The question is at which strain along [001] under uniaxial stress the density of BaTiSnPbO6 (F-43m) comes to 7.74 g/cm³, within 0.01 g/cm³. It was answered by calculations with PET-OMAD-S using UPET. The settings available for the runs are limited to -2.4, -1.2, 0, +1.2 and +2.4 %.

The search was begun at +2.4 %, where 7.65 g/cm³ was obtained. The result up to this point was too low. This, together with the fact that stretching a crystal usually lowers its density, led to 0 % being calculated next, and 7.74 g/cm³ was obtained. With this, the target was reached to within the tolerance after two runs in total.